## Volume per atom screening across crystals of space group I-42m

This section searches 9 crystals of space group I-42m for one with a volume per atom of 15.264 Å³ to within 0.400 Å³, calculating the volume per atom of each candidate in turn with LDA in GPAW 26.7.0.

Candidates and their known mean atomic mass:

```
candidate	mean atomic mass (u)
Ga4Fe2WMoGe4	80.1
AlAgHg2Se4	106.5
Rb2GaInSe4	83.9
ZnCu2GeTe4	96.9
ZnCu2GeSe4	72.6
GaCu2BS4	42.0
Hf4Si3GeS4	83.3
ZnCu2SiSe4	67.1
ZnCu2GeS4	49.2
```

Trend for crystals of space group I-42m from earlier results: higher mean atomic mass, mostly larger volume per atom. The search follows this trend.

First, AlAgHg2Se4 is calculated, giving 25.603 Å³. This is too high, so a crystal with a lower mean atomic mass is next: ZnCu2SiSe4, with a mean atomic mass of 67.1 u. It gives 20.143 Å³. The value is above the target. The next candidate, GaCu2BS4, has a lower mean atomic mass (42.0 u) and gives 15.601 Å³. This crystal satisfies the tolerance for the target value 15.264 Å³, which ends the search after three runs.